Search among 14 crystals of space group P4mm for a minimum direct gap of 2.629 eV, within 0.070 eV. Each candidate is calculated separately with rVV10, using the unnamed plane-wave code.

Previous calculations provide the formation energy of all candidates. They are collected in the following table.

```
candidate   formation energy (eV/atom)
MgSnO2                           −1.91
ZnGeO2                           −1.14
Ca2GeSnF8                        −3.11
GeSnO2                           −1.32
SnPbO2                           −1.35
TiSnPb2O6                        −2.02
Ba2GeSnF8                        −3.22
ZnSnO2                           −1.26
HfGe3Sn2O9                       −1.71
Ca2TiSnO6                        −2.79
ZnPbO2                           −1.17
GeSnPb2F8                        −2.41
HfTi2Ge3O9                       −2.40
Sr2GeSnF8                        −3.19
```

For crystals of space group P4mm, earlier results indicate that the minimum direct gap is mostly smaller where the formation energy is higher. The choice of candidates follows this trend. We start with GeSnO2. The result is 2.102 eV. To raise the result, MgSnO2 is taken next, with a lower formation energy of −1.91 eV/atom. It gives 1.977 eV. The rule of thumb fails for MgSnO2, whose result moved away from the target. So the formation energy is not sufficient as a guide, and the search proceeds. Since the value is below the target, we move to a lower formation energy and take GeSnPb2F8, whose formation energy is −2.41 eV/atom. The result is 3.425 eV. Fitting a straight line to the last two results gives a formation energy of roughly −2.14 eV/atom. Of those left, TiSnPb2O6 (−2.02 eV/atom) is nearest, and its value is 2.321 eV. Too low. Next is a crystal with a lower formation energy, namely HfTi2Ge3O9 (−2.40 eV/atom), which gives 2.649 eV. This crystal meets the target 2.629 eV within the tolerance, so it is the one sought. The search ends after five runs.